The goal is a band gap of 0.477 eV for MoTe2 (P6_3/mmc), with a tolerance of 0.020 eV. We vary the biaxial strain in the (0001) plane and calculate each case with rev-vdW-DF2 in VASP 6.6.1. Only a fixed set of settings can be run: 0, +1.5, +3 and +4.5 %.

We start at 0 %. The result is 0.696 eV. The first setting tried was the outermost one available. The value it produced was too high. Only one direction is left open. The next run uses +3 % and returns 0.481 eV. This meets the target of 0.477 eV within the tolerance. The search took two runs.